## Volume per atom of La4N3F3 (P2/m) as a function of biaxial strain in the (001) plane

The biaxial strain in the (001) plane is varied until the volume per atom of La4N3F3 (P2/m) equals 17.547 Å³ to within 0.030 Å³. Each run is a calculation with PBE in the unnamed plane-wave code. Runs can be carried out at -4.5, -3, -1.5 and 0 % only.

A first calculation is carried out at 0 %. It gives 18.068 Å³.
With the value too high, the relation that stretching a crystal usually gives it more volume determines the side on which to continue. The run at -3 % returns 17.698 Å³.
From the last two points, a linear estimate puts the target at roughly -4.2 %. Using -4.5 %, the nearest available setting, the calculation gives 17.535 Å³.
The result matches the target within the tolerance, and the workflow stops after three runs.